We search 11 crystals of space group P3m1 that contain sulfur for one with a formation energy of -0.63 eV/atom, within 0.03 eV/atom, and calculate the formation energy with PBEsol in GPAW for one candidate at a time.

Each candidate comes with a known mean atomic mass, listed below.

| candidate | mean atomic mass (u) |
|---|---|
| ZrHfVS6 | 57.00 |
| Zn5SnS6 | 53.16 |
| ZnHg3Te2S2 | 123.31 |
| Mg3Zn5SeS7 | 43.95 |
| GaAuS2 | 82.70 |
| ZnCd7S8 | 69.30 |
| Cd6TeSe3S2 | 91.92 |
| Mg5HgS6 | 42.87 |
| ZnCd5SeS5 | 72.23 |
| Sr3SiS | 64.60 |
| Pb6Te2SeS3 | 139.46 |

The search relies on earlier results for crystals of space group P3m1 that contain sulfur, in which a higher mean atomic mass mostly comes with a higher formation energy.

The search begins with Cd6TeSe3S2. Its formation energy is -0.54 eV/atom. The last value lies above the target, so the next candidate needs a lower mean atomic mass. We choose GaAuS2 (82.70 u), which gives -0.24 eV/atom. For GaAuS2, the value moves the wrong way despite its mean atomic mass. So mean atomic mass is not the only factor, and the search continues. We are above the target and move to a lower mean atomic mass: Mg3Zn5SeS7, at 43.95 u, yields -1.02 eV/atom. A linear estimate from the last two results suggests a mean atomic mass of roughly 63.33 u. The closest remaining candidate is Sr3SiS, with 64.60 u, whose calculation yielded -0.76 eV/atom. The linear estimate through the last two points is a mean atomic mass of 74.92 u. The nearest candidate still open is ZnCd5SeS5, with 72.23 u. The result is -0.64 eV/atom. With this result the crystal matches -0.63 eV/atom, and the search stops after five runs.